### The biaxial strain in the (110) plane at which Be2Ge (antifluorite) attains a chosen volume per atom

Here the question is at which biaxial strain in the (110) plane the volume per atom of Be2Ge (antifluorite) comes to 12.639 Å³ (within 0.020 Å³). Calculations with PBEsol in VASP 6.6.1 provide the answer. Runs are available at 0, +0.75, +1.5 and +2.25 % and at no other settings.

The first run, at +0.75 %, gives 12.783 Å³.

The value so far is too high. Since stretching a crystal usually gives it more volume, the next run moved to 0 %, which gave 12.644 Å³.

This meets the target of 12.639 Å³ within the tolerance, which concludes the search.